**Screening crystals of four elements by formation energy**

This search goes through 9 crystals of four elements to find one with a formation energy of −0.6267 eV/atom within 0.1000 eV/atom. Candidates are calculated one by one using PBEsol in VASP. For each candidate, the mean nearest-neighbour distance is known from previous calculations:

| candidate | structure | mean nearest-neighbour distance (Å) |
|---|---|---|
| Zn4CdTe2Se3 | R3m | 2.51 |
| TiGa3In2Sb6 | Pmm2 | 2.69 |
| TiNb2Co7Mo3 | R3m | 2.45 |
| Ti2NbVSi8 | Amm2 | 2.48 |
| LaZrNO2 | Pmma | 2.14 |
| Na2MgSiO4 | C222_1 | 1.85 |
| Na2CaZrO4 | P-1 | 2.19 |
| InRe6GeC2 | P4/mmm | 2.21 |
| LiAgAsCl | Pmmn | 2.48 |

Among crystals of four elements, a larger mean nearest-neighbour distance mostly goes with a higher formation energy, according to earlier results. That helps us decide which candidate to try.

The search begins with LaZrNO2. Its formation energy is −2.7512 eV/atom. Since the result is too low, the next candidate should have a larger mean nearest-neighbour distance. We take Zn4CdTe2Se3 (2.51 Å) and get −0.5009 eV/atom. Since the result is too high, the next candidate should have a smaller mean nearest-neighbour distance. We take Ti2NbVSi8 (2.48 Å) and get −0.5500 eV/atom. This crystal meets the target of −0.6267 eV/atom within the tolerance, so we stop after three runs.